# Locating a crystal with a set Debye temperature among crystals of two elements

This report covers a search among 12 crystals of two elements for a Debye temperature of 388 K within 10 K. Each candidate is calculated separately with SevenNet-l3i5 in SevenNet.

The mean atomic mass is already known for all candidates and is listed as follows.

```
candidate           mean atomic mass (u)
Pd3Rh (Cu3Au type)                 105.5
Ni2Pd (Immm)                        74.6
NiMo (P2/m)                         77.3
Y2O3 (P-4m2)                        45.2
SiGe3 (P-4m2)                       61.5
Co2O3 (R-3c)                        33.2
CuIr (C2/m)                        127.9
Al6Co (I4/mmm)                      31.5
InNi3 (I4/mmm)                      72.7
Mn5B2 (C2/c)                        42.3
Ni4Pd (C2/m)                        68.2
Pt3Pb (Cu3Au type)                 198.1
```

Guiding rule, from earlier results for crystals of two elements: the mean atomic mass and the Debye temperature mostly move in opposite directions, so a higher mean atomic mass points to a lower Debye temperature.

The search begins with Co2O3, for which the result is 488 K. The value exceeds the target. Next is NiMo, which has a higher mean atomic mass (77.3 u). Result: 309 K. A straight line through the last two results puts the target at a mean atomic mass of about 57.8 u. Of the remaining candidates, SiGe3 (61.5 u) is nearest. It gives 320 K. Since the result is below target, Mn5B2 is chosen for its lower mean atomic mass of 42.3 u. It gives 503 K. The last two results, joined by a straight line, point to a mean atomic mass of roughly 54.4 u. Next: Y2O3 (45.2 u), result 390 K. The search ends here with this crystal. Total: five runs.